Which of 14 crystals of three elements has a minimum direct gap of 3.644 eV, to within 0.200 eV? We calculate the minimum direct gap with HSE03 in VASP 6.6.1, one candidate at a time. The atomic positions and cell shapes come from an earlier relaxation with PBEsol. The table below lists the mean atomic mass of each candidate, which is already known.

```
candidate,mean atomic mass (u)
KLi2Sb (Heusler),44
Na2SO4 (Fddd),20
CdHg2S3 (I-4m2),102
GaInSe2 (Pmn2_1),86
SnSiO4 (P-42_1m),35
HfPdSi (half-Heusler),104
Mg2SeS (P3m1),40
PbSb2O6 (P-31m),61
InBN2 (P3m1),38
CeGeO4 (I4_1/a),46
AlBAs2 (R3m),47
Ga2InAs3 (I-4m2),80
GaAlP2 (P3m1),40
LuAl3O6 (R3),35
```

Earlier results for crystals of three elements show that those with a higher mean atomic mass mostly have a smaller minimum direct gap. We use this to guide the choice.

We begin with InBN2, for which the calculation gives 1.675 eV. The value lies below the target. Moving to a lower mean atomic mass, we calculate SnSiO4, whose mean atomic mass is 35 u, and get 3.677 eV. This value is within the tolerance, so this crystal is the one we wanted.